Let us find the biaxial strain in the (010) plane at which NiCu2Ag3Sn2 (Pmm2) reaches a density of 9.309 g/cm³, to within 0.005 g/cm³. We try settings one at a time, calculating each with UPET at the PET-OMat-S level. Keep in mind that results can be obtained for -1.5, -1, -0.5 and 0 % only, so those are the settings we can check.

The first run, at 0 %, gives 9.273 g/cm³. So far the result is too low. Here it helps that stretching a crystal usually lowers its density. Following that, we move to -1 %, which gives 9.339 g/cm³. A linear estimate from the last two runs puts the target at roughly -0.55 %. The nearest setting we can use is -0.5 %, which gives 9.309 g/cm³. This is within the tolerance. The answer is -0.5 %, with 9.309 g/cm³, found after three runs.